The task: find the biaxial strain in the (001) plane at which the minimum direct gap of SnSeS (P1) comes to 0.818 eV, within 0.010 eV. The runs use LDA in CP2K. The choice of settings is fixed. Calculations can be done at -0.5, 0, +0.5 and +1 %, and at no other values.

The first run, at 0 %, gives 0.858 eV. That is too high. One run does not show which way to go. So a second run follows at +1 %. It gives 0.692 eV.

The target lies between the results at 0 % and +1 %. So +0.5 %, between the two, comes next. It gives 0.824 eV. Close enough. The target of 0.818 eV is reached, and the search ends after three runs. Interpolating between the runs, the value would be exactly 0.818 eV near +0.523 %.